Which of 14 crystals that contain tellurium has a mean nearest-neighbour distance of 3.1348 Å, within 0.0500 Å? The mean nearest-neighbour distance is calculated for one candidate at a time with PBE in VASP. The mean atomic mass of each candidate is already known and listed below.

```
candidate     structure  mean atomic mass (u)
TeSeO6           P2_1/c                  37.8
Zn4Te3Se           P3m1                  90.4
As2Te2O          P4/nmm                  84.2
MoTeS6           P4/mmm                  52.0
Sn3TeSeS           Imm2                  99.1
BiSbTe2O2          Cmmm                 103.0
In8Te3Se2S3        P4mm                  97.2
Ba2Zr2Te3Se3      P-6m2                 107.7
Mg6TeSe2S3       P4/mmm                  44.0
MnPtTe2           P-3m1                 126.3
V2Te2O9            Fdd2                  38.5
Pb5Te4S          I4/mmm                 157.8
Zn3TeO2          Cmc2_1                  59.3
ZrTeH2O6            R-3                  31.7
```

The choice is guided by earlier results for crystals that contain tellurium. In these, a higher mean atomic mass mostly comes with a larger mean nearest-neighbour distance.

TeSeO6 is calculated first. It gives 1.8474 Å.

Too low. MnPtTe2 is chosen next for its higher mean atomic mass of 126.3 u. The result is 2.7993 Å.

Linear estimate from the last two results: mean atomic mass of about 157.5 u. Nearest remaining candidate: Pb5Te4S, at 157.8 u. Result: 3.1538 Å.

This crystal is the one sought. The search ends.